### Share of In replaced by Ga needed to reach a target entropy at 298 K in InAs (zinc blende)

For InAs (zinc blende), the question is which share of In replaced by Ga gives an entropy at 298 K of 39.2 J/(K·mol of atoms), within 0.3 J/(K·mol of atoms). Calculations with PET-OMAD-S, run in UPET 0.3.1, are used to answer it. Keep in mind that runs exist only for 0, 25, 50, 75 and 100 %, so the answer must be one of these settings.

At 100 %, the starting point, the result is 33.8 J/(K·mol of atoms). Run one used an extreme setting and fell short of the target. With only one direction left to try, 50 % came next and gave 37.0 J/(K·mol of atoms). From the last two runs, a linear estimate places the target at roughly 16 %. The next run is at 25 %, the closest available setting, and yields 38.2 J/(K·mol of atoms). A linear estimate from the last two results puts the target near 4 %. We run the closest available setting, 0 %, and obtain 39.2 J/(K·mol of atoms). This is within the tolerance, so the search ends here.